The study searches 12 crystals that contain iodine for one with a mean nearest-neighbour distance of 2.839 Å, within 0.020 Å. We compute the mean nearest-neighbour distance for one candidate after another, using LDA in SIESTA.

We start from the mean atomic mass, which the table gives for each candidate.

```
candidate,structure,mean atomic mass (u)
WPI,P-6m2,113.9
SrZrC2I2,Cm,76.1
CsPbI3,cubic perovskite,144.2
Na3LiICl3,R3m,38.6
Ti5AlI2,I4/mmm,65.0
ScAuIN,R3m,95.7
CuI,P-3m1,95.2
Cu2ICl,P-4m2,72.4
RbGeI2Br,Cm,98.4
ZrIN,Pmmn,77.4
WMoBi2I2,P-6m2,158.6
NbBiI,P3m1,142.9
```

Earlier results for crystals that contain iodine show that those with a higher mean atomic mass mostly have a larger mean nearest-neighbour distance. This guides the choice of candidates.

Our first calculation, on SrZrC2I2, returns 2.262 Å. The result falls short of the target. We therefore pick CsPbI3, whose mean atomic mass is higher at 144.2 u, and obtain 3.339 Å. From a linear estimate, the target lies at a mean atomic mass of about 112.6 u. Among the candidates left, WPI is closest with 113.9 u, giving 2.611 Å. Too low. The next candidate, NbBiI, has a higher mean atomic mass (142.9 u) and yields 2.852 Å. That matches the target of 2.839 Å, and the search stops after four runs.